This search looks for the strain along [010] under uniaxial stress that brings the density of WMo (Ama2) to 14.19 g/cm³, to within 0.01 g/cm³, using PET-OMat-S calculations in UPET. Calculations can be performed at -1.2, 0, +1.2 and +2.4 % only.

Starting at 0 %, the run returns 14.31 g/cm³.

The current value is too high. Since stretching a crystal usually lowers its density, the next run uses +2.4 %, which gives 14.20 g/cm³. With this result inside the tolerance, the workflow finishes after two runs.